This section searches 12 crystals that contain antimony for one with an estimated Vickers hardness of 5.89 GPa to within 0.09 GPa, calculating the estimated Vickers hardness of each candidate in turn with PBEsol in the unnamed code. The bulk modulus of each candidate, known from earlier calculations, is listed below.

| candidate | structure | bulk modulus (GPa) |
|---|---|---|
| Al5Sb4As | I-4 | 56.89 |
| Ga3InSb2P2 | Cm | 61.40 |
| Al2Ga4Sb3As3 | P3m1 | 59.72 |
| Al7Sb2As4P | R3m | 66.85 |
| In6SbAsP4 | C222 | 59.16 |
| GaIn2Sb3 | I-4m2 | 45.15 |
| Al5Sb4As | R3m | 56.19 |
| Ga6Sb3As2P | P3m1 | 60.11 |
| Ga2InSb3 | Imm2 | 48.14 |
| AlB2SbAsP | Cm | 101.05 |
| Ga7Sb2As2P3 | R3m | 67.37 |
| Al4SbAsP2 | I-42m | 73.04 |

The selection uses a trend seen in earlier results for crystals that contain antimony: a higher bulk modulus mostly comes with a higher estimated Vickers hardness.

1. Al2Ga4Sb3As3 is taken first. Result: 5.13 GPa.
2. The value is below the target. The next candidate, Al7Sb2As4P, has a higher bulk modulus (66.85 GPa) and gives 5.47 GPa.
3. From the last two results, a linear estimate places the target at a bulk modulus of about 75.66 GPa. The candidate nearest to this is Al4SbAsP2, with a bulk modulus of 73.04 GPa. It gives 5.88 GPa.

With a deviation from 5.89 GPa inside the tolerance, this crystal is the one sought.